The question here is which biaxial strain in the (0001) plane brings the band gap of Zn2TeSe (R3m) to 0.477 eV within 0.007 eV. It is answered with PBEsol calculations in Quantum ESPRESSO. At settings other than -2.4, -1.2, 0, +1.2 and +2.4 %, no runs could be done.

A first run at 0 % results in 0.428 eV.
The value is too low. Since a single run does not show the direction, a second run follows at +2.4 %, giving 0.481 eV.
This meets the target within the tolerance, which ended the search.